Screening crystals that contain sulfur by Debye temperature

Which of 11 crystals that contain sulfur has a Debye temperature of 378.7 K, within 6.0 K? To find out, I calculated the Debye temperature of the candidates one at a time with PBEsol in Quantum ESPRESSO.

For all candidates the mean atomic mass was already available, as follows:

\begin{tabular}{lrr}
\hline
candidate & structure & mean atomic mass (u) \\
\hline
Y4AsPS3 & P-6m2 & 62 \\
ScInS2 & R-3m & 56 \\
Na2SnAs2S6 & P-3 & 46 \\
Sc3PbS4 & Pm-3m & 59 \\
Sn3Te2S & P-3m1 & 107 \\
Cd2HgTeS2 & P3m1 & 103 \\
Ba2MgSO6 & Fm-3m & 43 \\
Mg2HgS3 & P3m1 & 58 \\
Zn4SeS3 & P-43m & 55 \\
Zn2BeSeS2 & I-4m2 & 47 \\
ScInS2 & R3m & 56 \\
\hline
\end{tabular}

Among crystals that contain sulfur, a higher mean atomic mass has mostly gone together with a lower Debye temperature in earlier results, and this guided the search.

1. The first calculation, for Cd2HgTeS2, gave 170.8 K.
2. To bring the value up, the next crystal needed a lower mean atomic mass. I took Zn4SeS3, with 55 u, and the result was 330.3 K.
3. Since this falls short of the target, I turned to a crystal with a lower mean atomic mass, namely Ba2MgSO6 (43 u), and obtained 512.8 K.
4. The result being too high, the next candidate was Zn2BeSeS2, which has a higher mean atomic mass (47 u). It gave 376.7 K.

This crystal is therefore the one sought, found after four runs.